The question is which of 15 crystals of space group P-3m1 that contain iron has a longitudinal speed of sound of 5.22 km/s. A tolerance of 0.09 km/s is allowed. Each candidate is calculated one at a time with MACE-MPA-0 in MACE. The following table shows the mean atomic mass for each candidate. These values are known in advance.

| candidate | mean atomic mass (u) |
|---|---|
| MnFe2Ni9 | 58 |
| FeNi4Pd | 66 |
| Fe5CoTe6 | 92 |
| Fe3Co2Pt | 80 |
| Fe3Co4Ni2Si3 | 50 |
| FeCoPd | 74 |
| MnFe5 | 56 |
| FeMoP2 | 53 |
| NaLiFe4O6 | 29 |
| Fe3Co2Pd | 65 |
| In2Fe9GeC3 | 56 |
| ScFeAu2O4 | 70 |
| MnFe3Co2 | 57 |
| Fe3Co2Ni | 57 |
| MnFe2 | 56 |

Among crystals of space group P-3m1 that contain iron, a higher mean atomic mass mostly goes with a lower longitudinal speed of sound. Earlier results show this. We use it to pick the next candidate. The first calculation is for In2Fe9GeC3. It yields 6.49 km/s. Too high. The next candidate needs a higher mean atomic mass. We take FeCoPd, at 74 u. The result is 5.17 km/s. This matches the target of 5.22 km/s. The crystal sought is found after two runs.